Which of 11 crystals of space group Fm-3m has a maximum zone-centre phonon frequency without LO shift of 335 cm⁻¹, within 20 cm⁻¹? The maximum zone-centre phonon frequency without LO shift is calculated for one candidate at a time with PBE in GPAW.

For each candidate, the table gives the known mean atomic mass.

```
candidate,mean atomic mass (u)
Cu3Ir,95.7
TaFe3,87.1
Rb2NaFeF6,36.4
Mo3Si,79.0
Li3Pb,57.0
Rb2MoCl6,53.3
Ba2ZrTiO6,51.0
Cs2NaBiF6,61.2
SrSn2PbO6,62.8
Sr2ZnMoO6,43.3
W3Mo,161.9
```

Earlier results for crystals of space group Fm-3m show that those with a higher mean atomic mass mostly have a lower maximum zone-centre phonon frequency without LO shift. This guides the choice of candidates.

A first calculation, for Ba2ZrTiO6, yields a maximum zone-centre phonon frequency without LO shift of 744 cm⁻¹. The next candidate, Cu3Ir, has a higher mean atomic mass (95.7 u), as the last result was too high. It gives 213 cm⁻¹. The last two results, joined by a straight line, point to a mean atomic mass of about 85.4 u. Taking TaFe3 (87.1 u), the closest remaining, gives 241 cm⁻¹. A straight line through the last two results puts the target at a mean atomic mass of about 58.2 u. Of the candidates left, Li3Pb comes nearest (57.0 u), and it gives 330 cm⁻¹. The target of 335 cm⁻¹ is met within the tolerance by this crystal, and no further candidates are needed.